Which of 11 crystals that contain lanthanum has a transverse speed of sound of 1.84 km/s, to within 0.09 km/s? To answer this, the transverse speed of sound is calculated with MACE-MPA-0 in MACE 0.3.16 for one candidate at a time. The mean atomic mass of each candidate, already known, is listed in the following table.

```
candidate            mean atomic mass (u)
La2TiSnO6 (R-3)                     54.04
LaTaCoAu (Amm2)                    143.94
La3Al2CoO9 (P4/mmm)                 44.91
Li2LaAl3 (P6/mmm)                   38.96
LaAuS2 (Pnnm)                      100.00
LaCu3S3 (R-3)                       60.82
LaSc2S4Br (P4/mmm)                  54.62
KLaSn2O6 (Fm-3m)                    51.14
LaYCr2O6 (R3)                       42.78
La2NiSiO6 (P4/mmm)                  46.06
Ba2LaNbO6 (C2/m)                    60.25
```

For crystals that contain lanthanum, earlier results suggest that a higher mean atomic mass usually accompanies a lower transverse speed of sound, and the candidates are chosen with this in mind.

1. The first calculation, for LaYCr2O6, gives a transverse speed of sound of 3.60 km/s.
2. This result is too high, so a crystal with a higher mean atomic mass is taken next: LaAuS2, with a mean atomic mass of 100.00 u. It gives 1.52 km/s.
3. Being too low, this value points to a crystal with a lower mean atomic mass. LaCu3S3, with 60.82 u, is calculated next and gives 2.45 km/s.

The search concluded without a result after three runs. Taken together with the guiding criterion, the computed values indicate a mean atomic mass between 60.82 u and 100.00 u for the sought crystal, but no untried candidate lies within that range. Of the crystals studied, LaAuS2 came nearest, with 1.52 km/s.